We search for the thickness of a film with (110) faces that brings the surface energy of ZnO (rock salt) to 1.373 J/m², with a tolerance of 0.002 J/m². Each run uses PBE in VASP. Only the settings 4.6, 7.7, 10.7 and 13.8 Å are available for runs.

The first run, at 7.7 Å, gives 1.407 J/m².

The result exceeds the target. A second run at 4.6 Å is needed to see the trend, and it yields 1.523 J/m².

Since the last change led away from the target, we try 13.8 Å instead and obtain 1.374 J/m².

This meets the target of 1.373 J/m² within the tolerance, and the search stops.